**Which pressure gives PbClF (P4/nmm) the wanted mean nearest-neighbour distance**

For PbClF (P4/nmm), the pressure is varied until the mean nearest-neighbour distance reaches 2.64 Å, within 0.01 Å. Each value comes from PBEsol in Quantum ESPRESSO 7.5. Runs are only possible at the settings 0, 2, 4 and 6 GPa.

The search begins at 2 GPa, with a result of 2.68 Å. The current result is too high, and pressure usually brings the atoms closer together. The search therefore moves to 6 GPa and obtains 2.64 Å. The result lies within the tolerance, and the search ends after two runs.